Required biaxial strain in the (0001) plane for a target volume per atom in BAs (wurtzite)

This memo tracks a search on BAs (wurtzite). The biaxial strain in the (0001) plane is varied until the volume per atom is 13.677 Å³ within 0.050 Å³. All runs use PBE in VASP. The calculations cover -2, -1, 0, +1 and +2 %. No other settings are available.

At 0 %, the first calculation gives 13.948 Å³. It is known that stretching a crystal usually gives it more volume. The value is too high, so -1 % is the next setting. It gives 13.689 Å³. That meets the target of 13.677 Å³ within the tolerance. No further runs are needed.